### Selecting one of the crystals of three elements by its band gap

I want to find which of the 11 crystals of three elements reaches a band gap of 3.1 eV, within 0.2 eV. To answer this I calculate one candidate at a time with r2SCAN in GPAW. Before these calculations, all structures had been relaxed with PBEsol. The table below gives the known mean atomic mass of each candidate.

<table>
<tr><th>candidate</th><th>mean atomic mass (u)</th></tr>
<tr><td>Al8CoCu3 (C2)</td><td>38.79</td></tr>
<tr><td>AlGaO3 (R-3)</td><td>28.94</td></tr>
<tr><td>Al4GaAs5 (Imm2)</td><td>55.23</td></tr>
<tr><td>RbAg3Br4 (Pm-3m)</td><td>91.09</td></tr>
<tr><td>Mn2TeS (Cm)</td><td>67.38</td></tr>
<tr><td>AlGaO3 (R32)</td><td>28.94</td></tr>
<tr><td>W2Si3Ge (Amm2)</td><td>87.43</td></tr>
<tr><td>LiAlTe2 (I-42d)</td><td>72.28</td></tr>
<tr><td>Mg4AsCl5 (P-62m)</td><td>34.94</td></tr>
<tr><td>AlGa2N3 (Cc)</td><td>34.74</td></tr>
<tr><td>TiZn2Ni (Heusler)</td><td>59.33</td></tr>
</table>

Earlier results for crystals of three elements show that those with a higher mean atomic mass mostly have a smaller band gap. This relation guides the choice among the candidates. I began with RbAg3Br4. Its band gap comes out as 1.4 eV. Below the target, so next comes LiAlTe2, whose mean atomic mass is lower at 72.28 u. It gives 2.7 eV. A straight line through the last two points gives a target mean atomic mass of roughly 66.49 u. Among those left, Mn2TeS is closest at 67.38 u, and its result is 0.5 eV. Contrary to the rule, Mn2TeS ends up further from the target. Mean atomic mass does not decide everything, and the search goes on. Since the result is below the target, I picked a crystal with a lower mean atomic mass: Mg4AsCl5, at 34.94 u. It gives 3.2 eV. That is within tolerance of the target, so this is the crystal the search was for.